Which pressure brings the volume per atom of Si3Ge3N8 (Cc) to 11.11 Å³? We accept results within 0.05 Å³. Each run is done with VASP 6.6.1 at the PBE level. Only the settings 0, 5, 10 and 20 GPa are available for runs.

The search begins at 0 GPa, with a result of 11.66 Å³. The search stands at a value that is too high. It is known that pressure lowers the volume per atom. Following that, the next setting is 5 GPa. It gives 11.37 Å³.

The last two runs suggest, by a straight line, a setting of about 9.5 GPa. The closest we can use is 10 GPa. It gives 11.11 Å³. That is close enough to 11.11 Å³. We stop after three runs.